This search concerns Zr4CuAg (C2/m). We want the thickness of a film with (100) faces at which its density of states near the Fermi level is 1.09 states/eV per atom, within 0.04 states/eV per atom. All runs use LDA in CP2K 2026.2. Before these calculations, the structures were relaxed with a different method, PBEsol. You can run the calculation at 5.7, 11.4, 17.1 and 22.7 Å, but at no other setting.

First we calculate at 11.4 Å. This gives 1.43 states/eV per atom.

Too high. With only one run, the direction is unknown. So we try 17.1 Å next and get 1.07 states/eV per atom. That meets the target of 1.09 states/eV per atom. No more runs are needed.